To determine the strain along [1-100] under uniaxial stress at which Zn8Se3S5 (P3m1) attains a transverse strain of 0.277 %, within 0.060 %, a series of r2SCAN calculations was carried out in VASP. Only the settings -2, -1, +1 and +2 % can be examined, as the runs are restricted to these values.

Starting at −2 %, the calculation gives 0.594 %. It is known that a crystal that is stretched in one direction usually shrinks across it. As the result so far was too high, the search continued with +1 %, yielding −0.271 %. From the last two runs, a linear estimate puts the target at roughly −0.9 %. The closest setting that can be used is −1 %, where the value is 0.292 %. This lies within the tolerance, and the search ended there.

A summary of every run described above, listed in chronological order, is provided in the table below.

```
strain (%)  transverse strain (%)
−2                          0.594
1                          −0.271
−1                          0.292
```